Among 11 crystals that contain chromium, we look for a longitudinal speed of sound of 4.839 km/s within 0.200 km/s. Candidates are run one after another, with PBE in VASP 6.6.1. Earlier calculations provide the following values of volume per atom for the candidates.

| candidate | structure | volume per atom (Å³) |
|---|---|---|
| TiCrH | Amm2 | 10.1 |
| TaCrO4 | Cmmm | 11.1 |
| TaCr | Cmmm | 15.1 |
| CrSi2 | I4/mmm | 11.9 |
| CrMo3 | Fm-3m | 14.8 |
| CrAgS2 | R3m | 18.4 |
| TiCrN2 | P4/mmm | 9.3 |
| CsLiCrO4 | F-43m | 19.9 |
| CrW | Cmmm | 14.1 |
| HfCrN2 | P4/mmm | 10.6 |
| CrFeB8 | P2/m | 7.3 |

We use a trend from earlier results for crystals that contain chromium: where the volume per atom is larger, the longitudinal speed of sound is mostly lower. The first candidate is CrW. Its longitudinal speed of sound comes out as 5.673 km/s. Too high. Next is CrMo3, whose volume per atom is larger, at 14.8 Å³. The result is 6.572 km/s. For CrMo3, the value moved away from the target. The volume per atom does not explain everything, so we keep searching. Since the result is too high, the next candidate has a larger volume per atom: CrAgS2, at 18.4 Å³, giving 4.805 km/s. The result meets the target of 4.839 km/s, so this is our crystal.